Control of the density of Nb2WMo3 (Cmm2) by the biaxial strain in the (001) plane

Calculations with SevenNet-l3i5 in SevenNet locate the biaxial strain in the (001) plane at which the density of Nb2WMo3 (Cmm2) comes to 10.95 g/cm³, accepting a deviation of 0.01 g/cm³. We compute this quantity only at -3, -2, -1 and 0 %.

A first calculation at -3 % gives 11.19 g/cm³. So far the value is too high. The known trend that stretching a crystal usually lowers its density points toward -1 %, and the run there produces 11.02 g/cm³.

A linear estimate from the last two runs puts the target near -0.2 %, so we run at 0 %, the closest available setting, and obtain 10.95 g/cm³. The result meets the tolerance, and no further runs are needed.